For Y (hcp), find the biaxial strain in the (0001) plane that gives a mean nearest-neighbour distance of 3.5735 Å, to within 0.0001 Å. You compute each setting with MEAM in LAMMPS. For this task, you pick your runs from -2, -1, 0, +1 and +2 % and from nothing else.

Run one uses 0 % and returns 3.5681 Å. Too low, and with only one point you cannot tell the direction. The next run, at +1 %, gives 3.5632 Å.

A linear estimate from the last two runs points to about -1.1 %. You take the closest setting, -1 %, and get 3.5732 Å. Still short of the target, you push on to -2 %. The result is 3.5735 Å. This lies within the tolerance, so the search stops.